The question is at which strain along [010] under uniaxial stress the mean nearest-neighbour distance of Ta2Nb4AsP5 (Cm) reaches 2.5269 Å, within 0.0006 Å. Calculations with PBEsol in GPAW 26.7.0 answer it. The calculations cover only the settings -2, -1, 0, +1 and +2 %.

Starting at -2 %, the value is 2.5145 Å. So far the value is too low. It is known that stretching a crystal usually moves its atoms apart. The search therefore moves to 0 %, which gives 2.5220 Å. A straight line through the last two points crosses the target at about +1.3 %. The run at +1 %, the nearest setting, gives 2.5253 Å. The last step went the right way, but not far enough. The next run is at +2 %, further on. It gives 2.5267 Å. That is within the tolerance, so no further run is needed.